# Screening of crystals that contain germanium for a given band gap

This section searches 13 crystals that contain germanium for a band gap of 3.17 eV ± 0.10 eV. Calculations use HSEsol in VASP, one candidate at a time. The calculations use structures previously relaxed with HSE06.

Mean atomic mass of the candidates, known in advance:

| candidate | mean atomic mass (u) |
|---|---|
| GeC (P6_3mc) | 42 |
| ZnBeGeSnP4 (I-4) | 49 |
| GeSiO3 (cubic perovskite) | 30 |
| NbCoGe (half-Heusler) | 75 |
| GeSnO3 (cubic perovskite) | 48 |
| SiGeO4 (I-4) | 27 |
| TiGeO3 (cubic perovskite) | 34 |
| ZnBeGeSnP4 (Ama2) | 49 |
| Nb4Co4Si3Ge (P-43m) | 64 |
| GeSn4Te5 (I4) | 119 |
| ZnBeGeSnP4 (Aem2) | 49 |
| HfGeO3 (cubic perovskite) | 60 |
| Nb2Co2SiGe (P-4m2) | 67 |

Among crystals that contain germanium, a higher mean atomic mass has mostly gone with a smaller band gap in earlier results, and the search uses this.

The first candidate is Nb4Co4Si3Ge. Its band gap is 1.58 eV.

Below target. A candidate with a lower mean atomic mass is taken: GeC, mean atomic mass = 42 u, giving 2.96 eV.

A straight line through the last two results puts the target at a mean atomic mass of about 39 u. Of the candidates left, TiGeO3 comes nearest, at 34 u, and it gives 3.10 eV.

This crystal is the one that was looked for.